Crystals of four elements: a search by effective hole mass

Using SCAN in VASP 6.6.1, I calculate the effective hole mass of 10 crystals of four elements one by one until one comes to 1.200 mₑ, within 0.040 mₑ. All calculations start from structures relaxed with another method, PBEsol. Earlier calculations give the band gap for each candidate, as listed here.

| candidate | structure | band gap (eV) |
|---|---|---|
| MgCd4Te2Se3 | R3m | 0.695 |
| Ba3Hf2TiO9 | P-3m1 | 3.078 |
| Al2In4SbP5 | Pm | 0.601 |
| GaIn2BN4 | P3m1 | 0.661 |
| Al5Sb2As2P | Cm | 1.075 |
| Y2ScGaN4 | R3m | 0.969 |
| Y2GaBN4 | P3m1 | 1.040 |
| HfTiPb2O6 | I4mm | 2.614 |
| Ga5SbAs2P2 | I-4m2 | 0.717 |
| MgPbTeSe | R3m | 0.694 |

I choose the candidates using a trend from earlier results: among crystals of four elements, the effective hole mass is mostly larger where the band gap is larger. My first calculation is for GaIn2BN4, which gives 0.332 mₑ. I need a higher value, so I go to a crystal with a larger band gap. For HfTiPb2O6, with 2.614 eV, I get 0.526 mₑ. This is too low, so I take a crystal with a larger band gap next: Ba3Hf2TiO9, whose band gap is 3.078 eV. It gives 1.182 mₑ. This is the crystal I was after, which ends the search.